**Finding the strain along [0001] under uniaxial stress that gives Gd2C (R-3m) the wanted density**

At what strain along [0001] under uniaxial stress does the density of Gd2C (R-3m) come to 7.60 g/cm³, within 0.01 g/cm³? This is settled by calculations with the unnamed plane-wave code using HSE06. It should be kept in mind that the available settings are limited to -3, -2, -1 and 0 %.

The search begins at 0 %, where the result is 7.55 g/cm³. The result so far was too low, and since stretching a crystal usually lowers its density, the next run used −1 %, which gave 7.61 g/cm³.

This lies within the tolerance, and the search ended there. Interpolated between the runs, the setting for a value of precisely 7.60 g/cm³ is about −0.83 %.